Which of the 15 crystals that contain niobium has a Young's modulus of 69.5 GPa, to within 10.0 GPa? Calculations with PET-MAD-S 1.6 in UPET answer this, taking one candidate at a time.

The formation energy of each candidate is known from earlier calculations and is listed below.

```
candidate             formation energy (eV/atom)
HfNbVN3 (I4mm)                           -1.4287
TiNb4C2N3 (R-3m)                         -1.0556
Zr3Nb3C2N4 (P4mm)                        -1.3950
TiNbAl6 (P4/mmm)                         -0.4545
Ta3Nb2 (I4/mmm)                          -0.0013
Nb6AlPb (Pm-3)                           -0.1086
ZrHf3Nb4N8 (P-6m2)                       -1.6524
NbW3 (P4/mmm)                            -0.0344
Nb2SeS (P-6m2)                           -0.8904
HfTi4NbC6 (P3m1)                         -0.9990
TaNb5P6 (Cm)                             -1.0946
Nb3Al (Fm-3m)                            -0.1371
Nb2Se8I (I422)                           -0.6630
Ti2NbMoC4 (P2/m)                         -0.7194
TiTa2Nb2Ru5 (P4/mmm)                     -0.4211
```

For crystals that contain niobium, earlier results indicate that the Young's modulus is mostly lower where the formation energy is higher. The search uses this as a guide. The first run, on Ti2NbMoC4, yields 384.1 GPa. Since the value lies above the target, Ta3Nb2 is chosen for its higher formation energy of -0.0013 eV/atom. It yields 70.7 GPa. The tolerance is met, and this crystal is the one looked for. The search took two runs.